Goal: among 11 crystals of three elements, find one whose formation energy is -2.154 eV/atom within 0.090 eV/atom. Calculations use SevenNet-l3i5+D3(BJ) in SevenNet, one crystal at a time.

We already have the mean nearest-neighbour distance of every candidate from earlier calculations. The table shows them.

<table>
<tr><th>candidate</th><th>structure</th><th>mean nearest-neighbour distance (Å)</th></tr>
<tr><td>ScGaO3</td><td>R3c</td><td>1.9665</td></tr>
<tr><td>Ga3InSe4</td><td>P3m1</td><td>2.5097</td></tr>
<tr><td>SnSiO4</td><td>F222</td><td>1.7314</td></tr>
<tr><td>SiGe5N8</td><td>R-3m</td><td>1.9155</td></tr>
<tr><td>ScAgO2</td><td>R3m</td><td>2.1156</td></tr>
<tr><td>Ba3SrO8</td><td>Immm</td><td>1.8898</td></tr>
<tr><td>ScAuO2</td><td>R-3m</td><td>2.0804</td></tr>
<tr><td>HfSiO4</td><td>P-4m2</td><td>1.8844</td></tr>
<tr><td>MgSiO3</td><td>C2/c</td><td>1.7039</td></tr>
<tr><td>BiOF</td><td>R-3m</td><td>2.3463</td></tr>
<tr><td>Hf4SeS7</td><td>P3m1</td><td>2.5409</td></tr>
</table>

We use a trend from earlier results for crystals of three elements: where the mean nearest-neighbour distance is larger, the formation energy is mostly higher. The first candidate is ScGaO3. Its formation energy comes out as -2.735 eV/atom. The value is below the target. We move to a larger mean nearest-neighbour distance and try ScAgO2 (2.1156 Å), which gives -2.215 eV/atom. This is the crystal we wanted. We stop here.